This section searches 14 crystals that contain zirconium for a band gap of 4.124 eV within 0.200 eV, calculating one candidate after another with HSE06 in VASP 6.6.1. Before the calculations reported here, each structure was relaxed using r2SCAN. The following table gives the known mean atomic mass of all candidates.

\begin{tabular}{lrr}
\hline
candidate & structure & mean atomic mass (u) \\
\hline
Ba4ZrHf2TiO12 & P4/mmm & 61.87 \\
ZrPdTe4 & P-3m1 & 118.01 \\
ZrTiSnPb3O9 & Pm & 68.23 \\
Zr3HfSe8 & C222 & 90.33 \\
Zr4Se3S5 & P1 & 63.51 \\
KLaZr2O6 & I-42m & 45.64 \\
Sr3Zr2HfO9 & P4/mmm & 51.19 \\
ZrHf2TiO2 & C2/m & 88.01 \\
BaCaZrTiO6 & P4mm & 41.25 \\
BaZrO3 & cubic perovskite & 55.31 \\
Sr2ZrRuO6 & I4/m & 46.35 \\
ZrCuGe2 & P4/nmm & 75.01 \\
Zr2Hf2SeS7 & Cm & 70.23 \\
Zr3TiSe2O6 & Pm & 47.96 \\
\hline
\end{tabular}

Among crystals that contain zirconium, a higher mean atomic mass has in earlier results mostly gone with a smaller band gap. The choice of candidates follows this rule.

The first candidate is KLaZr2O6, with a band gap of 5.261 eV. Since the value lies above the target, BaZrO3 is chosen for its higher mean atomic mass of 55.31 u. It yields 4.710 eV. From a straight line through the two latest results, the mean atomic mass sought is about 65.59 u, so Zr4Se3S5, whose mean atomic mass of 63.51 u is nearest among those remaining, is calculated next. It gives 1.330 eV. A linear estimate gives about 56.73 u for the mean atomic mass required. Among the candidates not yet calculated, Ba4ZrHf2TiO12 is closest at 61.87 u. Its result is 3.881 eV. Search for 4.124 eV: closed without a match. The mean atomic mass sought lies between 55.31 u and 61.87 u, as inferred from the results so far and from the search rule. No remaining candidate lies in that interval. Best result: 3.881 eV, for Ba4ZrHf2TiO12.